**Tuning the pressure of HgSe (zinc blende) by volume per atom**

The question was at which volume per atom the pressure of HgSe (zinc blende) reaches −5.8 GPa, within 0.3 GPa. We answered it with LDA calculations in the unnamed plane-wave code. Only the settings 27.861, 27.984, 28.067 and 31.915 Å³ were available for the runs.

Starting at 27.861 Å³, we obtained 0.0 GPa. Because a smaller volume means a higher pressure and the last result was too high, the next setting followed directly: 27.984 Å³. Its run gave −0.2 GPa.

Following a straight line through the last two points, the target should be reached near 31.428 Å³. We used 31.915 Å³, the nearest available setting, and obtained −5.6 GPa. With that, the target was met and the search was closed.

All runs described above are listed below in the order in which they were made.

```
volume per atom (Å³)  pressure (GPa)
27.861                           0.0
27.984                          −0.2
31.915                          −5.6
```